Among 13 crystals of space group R-3m that contain tantalum, one with an elastic constant C11 of 132.73 GPa to within 10.00 GPa is sought. Candidates are calculated one after another, using MACE-MPA-0 in MACE 0.3.16. Earlier calculations give the following values of mean nearest-neighbour distance for the candidates.

```json
[
  {"candidate": "Ta2V2WC5", "mean nearest-neighbour distance (Å)": 2.151},
  {"candidate": "Ta2Al3Ni", "mean nearest-neighbour distance (Å)": 2.588},
  {"candidate": "ZrTa", "mean nearest-neighbour distance (Å)": 3.059},
  {"candidate": "Ta2Al3Cu", "mean nearest-neighbour distance (Å)": 2.609},
  {"candidate": "ZrTaNb2N4", "mean nearest-neighbour distance (Å)": 2.222},
  {"candidate": "Li2ScTaRh4", "mean nearest-neighbour distance (Å)": 2.594},
  {"candidate": "TaCrN2", "mean nearest-neighbour distance (Å)": 2.093},
  {"candidate": "TiTaNb2N4", "mean nearest-neighbour distance (Å)": 2.161},
  {"candidate": "HfTaNb2N4", "mean nearest-neighbour distance (Å)": 2.213},
  {"candidate": "TaNb2VN4", "mean nearest-neighbour distance (Å)": 2.147},
  {"candidate": "Li2ScTaCo4", "mean nearest-neighbour distance (Å)": 2.492},
  {"candidate": "TiTaB2", "mean nearest-neighbour distance (Å)": 2.273},
  {"candidate": "TaNbAl2Fe4", "mean nearest-neighbour distance (Å)": 2.563}
]
```

Earlier results for crystals of space group R-3m that contain tantalum show that those with a larger mean nearest-neighbour distance mostly have a lower elastic constant C11. This guides the choice of candidates.

TaNb2VN4 is calculated first. Its elastic constant C11 is 378.11 GPa. The result is too high. The next candidate therefore has a larger mean nearest-neighbour distance: Ta2Al3Cu, at 2.609 Å, which gives 319.28 GPa. This is above the target, so a crystal with a larger mean nearest-neighbour distance is taken next: ZrTa, with a mean nearest-neighbour distance of 3.059 Å. It gives 134.93 GPa. This meets the target within the tolerance, and the crystal sought is thus identified.